Tuning the density of Nb3W2Mo2 (Fmm2) by biaxial strain in the (001) plane

We searched for the biaxial strain in the (001) plane that brought the density of Nb3W2Mo2 (Fmm2) to 11.83 g/cm³, to within 0.01 g/cm³, using r2SCAN calculations in VASP 6.6.1. Only a fixed set of settings was available for the simulations: 0, +0.75, +1.5 and +2.25 %.

The initial run was made at 0 % and gave 11.93 g/cm³. With the current value too high, the search drew on a basic fact: stretching a crystal usually lowers its density. Following it, the next run was made at +0.75 % and gave 11.86 g/cm³.

Since the last step had not gone far enough, a run at +1.5 % followed. It gave 11.79 g/cm³. Neither of the two neighbouring settings, +0.75 % and +1.5 %, gave a result within the tolerance, even though 11.83 g/cm³ lay between their values. The best of them was +0.75 %, with 11.86 g/cm³. A straight line between the two results met the target at roughly +1.07 %.